CaF2 (fluorite): share of F replaced by H required for a specified density

Target: a density of 2.01 g/cm³ for CaF2 (fluorite), within 0.07 g/cm³. Setting varied: share of F replaced by H. Each run is calculated with PBEsol in GPAW. The set of permitted settings is limited to 0, 37.5, 50, 87.5 and 100 %.

The first run, at 37.5 %, gives 2.71 g/cm³. The result lies above the target. To find the direction, a second run at 50 % is needed, and it gives 2.54 g/cm³. A straight line through the last two runs reaches the target at about 89 %. The nearest available setting is 87.5 %, which gives 1.99 g/cm³. The target of 2.01 g/cm³ is met within the tolerance after three runs.